## Finding a target maximum zone-centre phonon frequency without LO shift within crystals of space group Pm-3n

The search covers 11 crystals of space group Pm-3n. Goal: a maximum zone-centre phonon frequency without LO shift of 312 cm⁻¹, within 7 cm⁻¹. Each candidate is run separately with MACE-MPA-0 in MACE.

Known in advance, the mean atomic mass of each candidate is listed below:

```
candidate  mean atomic mass (u)
TaW3                      183.1
Hf3Pt                     182.6
Ta3Sn                     165.4
Re3Si                     146.7
NbMo3                      95.2
Al3Sn                      49.9
V3Sn                       67.9
V3Ir                       86.3
Cr3Ge                      57.2
NiMo3                      86.6
Re3Ge                     157.8
```

Earlier results for crystals of space group Pm-3n show that a higher mean atomic mass mostly goes with a lower maximum zone-centre phonon frequency without LO shift. This guides the choice.

Re3Ge comes first, with a maximum zone-centre phonon frequency without LO shift of 210 cm⁻¹. Too low. A crystal with a lower mean atomic mass comes next: V3Ir, at 86.3 u. It gives 214 cm⁻¹. To bring the value up, the next candidate has a lower mean atomic mass: Al3Sn (49.9 u). It returns 308 cm⁻¹. With this result, the crystal sought is identified.